The band gap of crystals that contain lithium: a screening study

To identify which of 8 crystals that contain lithium has a band gap of 0.9 eV, within 0.2 eV, candidates are calculated singly with GLLB-SC in GPAW 26.7.0. The geometries used here had been relaxed with LDA. Known values of mean atomic mass for all candidates are given below.

| candidate | mean atomic mass (u) |
|---|---|
| LiSi2N3 (Cmc2_1) | 17.5 |
| NaLiTaVO6 (R3) | 35.8 |
| LiNbO3 (R3c) | 29.6 |
| LiBeAs (P4/nmm) | 30.3 |
| Li2MoSnO6 (R-3) | 32.5 |
| SrLi2GeS4 (I-42m) | 37.8 |
| LiBSe2 (P3m1) | 43.9 |
| Li2NbBiO6 (R3) | 41.2 |

In earlier results for crystals that contain lithium, the band gap is mostly smaller when the mean atomic mass is higher. This relation is used to select the next candidate.

1. The search starts with SrLi2GeS4, which gives 3.7 eV.
2. Since the value exceeds the target, a crystal with a higher mean atomic mass is chosen next. This is LiBSe2, at 43.9 u, which gives 0.6 eV.
3. Drawing a straight line through the two latest results gives a mean atomic mass of roughly 43.3 u. Among the candidates left, Li2NbBiO6 (41.2 u) is closest and gives 3.4 eV.

The search ends without a match. From the results so far and the rule that guided the search, the wanted crystal should have a mean atomic mass between 41.2 u and 43.9 u, but none of the untried candidates lies in that interval. The closest result was that of LiBSe2, at 0.6 eV.